# A search over sheets that contain cadmium for a given ionisation energy

We want to find, among 12 sheets that contain cadmium, one with an ionisation energy of 7.966 eV, give or take 0.070 eV. I calculate the ionisation energy with PBE+D3(BJ) in Quantum ESPRESSO for one candidate after the other.

Here is the band gap of each candidate, as known from earlier calculations:

```json
[
  {"candidate": "CdBiClO2", "form": "single layer", "band gap (eV)": 3.175},
  {"candidate": "MgCdCl4", "form": "2 layers", "band gap (eV)": 4.199},
  {"candidate": "CdHgCl4", "form": "single layer", "band gap (eV)": 2.739},
  {"candidate": "Cd2HgCl6", "form": "2 layers", "band gap (eV)": 2.701},
  {"candidate": "CaCdI4", "form": "4 layers", "band gap (eV)": 2.341},
  {"candidate": "ZnCdBr4", "form": "single layer", "band gap (eV)": 3.341},
  {"candidate": "CdPb3O4", "form": "2 layers", "band gap (eV)": 1.432},
  {"candidate": "CdBr2", "form": "2 layers", "band gap (eV)": 3.059},
  {"candidate": "CaCdCl4", "form": "single layer", "band gap (eV)": 4.105},
  {"candidate": "CdCl2", "form": "3 layers", "band gap (eV)": 3.693},
  {"candidate": "Cd3HgBr3Cl5", "form": "single layer", "band gap (eV)": 2.661},
  {"candidate": "CdI2", "form": "single layer", "band gap (eV)": 2.424}
]
```

What helps here is that, for sheets that contain cadmium, earlier results show a larger band gap mostly going with a higher ionisation energy. I picked candidates on that basis.

The first candidate was CdBiClO2, with an ionisation energy of 6.901 eV.

The value is too low, so the next choice was CaCdCl4, whose band gap is larger at 4.105 eV. It came out at 8.059 eV.

Too high, so the search moved to a smaller band gap. The next candidate, CdCl2 with 3.693 eV, gave 7.965 eV.

That matches the target of 7.966 eV within the tolerance, so this is the crystal I was looking for. It took three runs to find it.